The task: find, among 9 films that contain selenium, a crystal whose surface energy is 0.238 J/m² within 0.020 J/m². We run PBE in Quantum ESPRESSO, one candidate at a time.

Earlier calculations give the mean nearest-neighbour distance of each candidate. The table below lists them.

| candidate | crystal structure | film | mean nearest-neighbour distance (Å) |
|---|---|---|---|
| Li3PSe2S2(110) | Fmm2 | 11.6 Å | 2.249 |
| Co2SeC(100) | Pmn2_1 | 5.6 Å | 1.887 |
| Fe2TeSe(11-20) | P-6m2 | 6.0 Å | 2.352 |
| Cd4Te3Se(11-20) | R3m | 11.5 Å | 2.762 |
| GeSnSe2(110) | Cmc2_1 | 8.3 Å | 2.632 |
| AlInSe3(10-10) | R32 | 3.9 Å | 2.513 |
| GaInSe2(110) | P4/mmm | 5.8 Å | 2.763 |
| Pb6SeS5(100) | C2/m | 12.8 Å | 2.786 |
| Sc2SeC(11-20) | P3m1 | 7.6 Å | 2.196 |

In earlier results for films that contain selenium, the surface energy was mostly lower where the mean nearest-neighbour distance was larger. This tells us which candidate to try next. Starting with Co2SeC(100), we get 0.802 J/m². Too high. We move to a larger mean nearest-neighbour distance and take AlInSe3(10-10), with 2.513 Å, which gives 0.035 J/m². A linear estimate through the last two points suggests a mean nearest-neighbour distance near 2.347 Å. Fe2TeSe(11-20), with 2.352 Å, is the nearest candidate left, and it gives 0.527 J/m². Look at the interval first. The rule and the results put the wanted mean nearest-neighbour distance between 2.352 Å and 2.513 Å. Then look at what is still untried: none of it lands in that interval. That leaves AlInSe3(10-10) as the closest result, at 0.035 J/m², after three runs.